Among 9 crystals that contain scandium, I wanted one with a mean nearest-neighbour distance of 2.042 Å, to within 0.040 Å. The mean nearest-neighbour distance was calculated with PBE in GPAW 26.7.0 for one candidate at a time. I had the mean atomic mass for every candidate beforehand. Here it is:

```
candidate   structure  mean atomic mass (u)
Lu2ScTl9        P-3m1                   186
Sc2CS             R3m                    33
ScInN2         P4/mmm                    47
LaSc2BO6          R32                    34
CaSc2CO2       I4/mmm                    29
Sc4Al2CuIr       R-3m                    61
ScNbTe3           R-3                   104
ScBS3            R-3c                    30
ScB2           P6/mmm                    22
```

Among crystals that contain scandium, a higher mean atomic mass has mostly gone with a larger mean nearest-neighbour distance in earlier results, so I let that guide which candidate to try. For CaSc2CO2, the first one I calculated, the mean nearest-neighbour distance is 2.236 Å. Since the result is above the target, I picked ScB2, with a lower mean atomic mass of 22 u. Its result is 2.051 Å. That is close enough to 2.042 Å, so the search ends with this crystal.